Tuning the in-plane stress of SiGe (Pmma) by biaxial strain in the (001) plane

For SiGe (Pmma), I need the biaxial strain in the (001) plane that brings the in-plane stress to -1.2 GPa, within 0.1 GPa. The runs use GFN1-xTB in tblite. Only -1, -0.5, +0.5 and +1 % can be computed, so I stay with those.

I begin with -0.5 % and get -0.6 GPa. So far the result is too high. I know that more stretching needs more tensile stress. That points to -1 %, and there I got -1.2 GPa. This is close enough to -1.2 GPa. The search ends after two runs.